Dependence of the volume per atom of W2MoSi3Ge3 (Cm) on strain along [001] under uniaxial stress

The aim is to find the strain along [001] under uniaxial stress for which W2MoSi3Ge3 (Cm) has a volume per atom of 14.51 Å³, to within 0.01 Å³. Calculations with SevenNet-0, carried out in SevenNet, serve this purpose. The set of permitted settings comprises -1.5, -0.75, 0, +0.75 and +1.5 % and nothing beyond these.

The first run, at 0 %, gives 14.54 Å³.
It is known that stretching a crystal usually gives it more volume. As the value at this stage is too high, the search proceeds to -0.75 %, which gives 14.51 Å³.
The value falls within the accepted tolerance, which brings the search to an end after two runs.